Our task is to find, among 13 crystals that contain lithium, a crystal with a transverse speed of sound of 2.77 km/s, within 0.09 km/s. Each candidate gets its own PET-OMat-S calculation in UPET 0.3.1.

Here is the mean atomic mass for all the candidates, known before we begin:

```
candidate    structure  mean atomic mass (u)
NaLiMgMn3O8        R3m                 24.79
LiPb         CsCl type                107.07
LiIn2Pd        Heusler                 85.75
NaLi2P         Heusler                 16.96
Li18Ga5Si3        P3m1                 21.45
LiScTeS           Pmm2                 52.89
Li2InBS4           I-4                 33.47
Li6VPO8             Pm                 15.72
LiSbSe2           Cmme                 71.66
Li2Y2MgSn        P-6m2                 55.78
LiZrSiP         P4/nmm                 39.31
Li18Si3Sn5        P3m1                 30.87
BaCaLi2Sb2       P-3m1                 72.47
```

For crystals that contain lithium, earlier results tell us something useful: when the mean atomic mass is higher, the transverse speed of sound is mostly lower. So we let the mean atomic mass steer the search.

1. First up is LiZrSiP. It comes out at 4.36 km/s.
2. The result is above the target, so we go for a higher mean atomic mass. With LiIn2Pd, at 85.75 u, we get 1.78 km/s.
3. Fitting a straight line to the last two results, we land at a mean atomic mass of roughly 67.93 u. Among those left, LiSbSe2 is closest with 71.66 u, and it gives 2.23 km/s.
4. If we draw a straight line through the last two points, the target sits near a mean atomic mass of 54.75 u. The closest remaining candidate is Li2Y2MgSn, at 55.78 u, and it gives 2.41 km/s.
5. That is too low, so we pick a crystal with a lower mean atomic mass: LiScTeS, at 52.89 u, which gives 2.80 km/s.

This crystal meets 2.77 km/s, and we need to look no further.